The task is to find, among 12 crystals of three elements, a crystal with a maximum atomic spin moment of 0.62 μB, within 0.10 μB. Candidates are calculated one after another with r2SCAN+rVV10 in the unnamed plane-wave code. The calculations use structures that had previously been relaxed with PBE.

The density of states near the Fermi level of each candidate is known from earlier calculations and is listed in the following table.

| candidate | structure | DOS within 0.2 eV of the Fermi level (states/eV per atom) |
|---|---|---|
| ScTaCo2 | P4/mmm | 0.5 |
| Co2PdPt | Pmmm | 0.8 |
| Mn5Pt2Re | P4/mmm | 0.8 |
| Fe3RuN | C2 | 0.7 |
| Be3CuO4 | Amm2 | 0.3 |
| MnFeNi | I4mm | 0.6 |
| Co3RuSi4 | R3 | 0.4 |
| Ru4SiGe | P-6m2 | 0.9 |
| Mn3RuN | C2 | 0.8 |
| Fe4Co3Ni | P4/mmm | 0.7 |
| Al2CoRh | P4/mmm | 0.3 |
| Fe3Co2Ni | P-3m1 | 1.1 |

Earlier results for crystals of three elements show that those with a higher density of states near the Fermi level mostly have a larger maximum atomic spin moment. This guides the choice of the next candidate.

The search opens with Fe3Co2Ni. Its maximum atomic spin moment is 3.12 μB. The result exceeds the target. The next candidate therefore has a lower density of states near the Fermi level: MnFeNi (0.6 states/eV per atom), which gives 3.24 μB. This departs from the rule of thumb: MnFeNi lies further from the target. The density of states near the Fermi level is thus not the only factor, and the search proceeds. Since the value lies above the target, Be3CuO4 follows, with its lower density of states near the Fermi level of 0.3 states/eV per atom. It yields 0.61 μB. The result falls within the tolerance, and the search among the crystals stops here after three runs.